Calculations with PET-OMat-S in UPET are used to find the strain along [001] under uniaxial stress at which the density of Fe3CoB4 (Pm) comes to 7.049 g/cm³, allowing a deviation of 0.006 g/cm³. Calculations can be performed only at the following settings: -2, -1, 0, +1 and +2 %.

The search begins at 0 %, where the value obtained is 7.079 g/cm³. At this stage the result is too high. It is known that stretching a crystal usually lowers its density, and the search therefore moves to +2 %, where the value is 7.023 g/cm³. On a linear estimate from the preceding two runs, the target should be met near +1.1 %. The next run is at +1 %, the nearest setting available, and gives 7.051 g/cm³. It agrees with the target of 7.049 g/cm³ within the tolerance, which concludes the search.